For AlCuTe2 (P3m1), we search for the biaxial strain in the (0001) plane that brings the density to 5.500 g/cm³. A result within 0.010 g/cm³ counts as a match. The method is AM05, and the program is VASP 6.6.1. The runs are limited to -3, -2, -1 and 0 %.

At 0 %, the first run gives 5.263 g/cm³.

The result was too low, so the setting had to change. From physics, stretching a crystal usually lowers its density. This points to -2 %, which gave 5.418 g/cm³.

We draw a straight line through the last two results. It meets the target at about -3.1 %. So we run at -3 %, the closest available setting, and get 5.496 g/cm³.

So the target of 5.500 g/cm³ is met within the tolerance. It took three runs.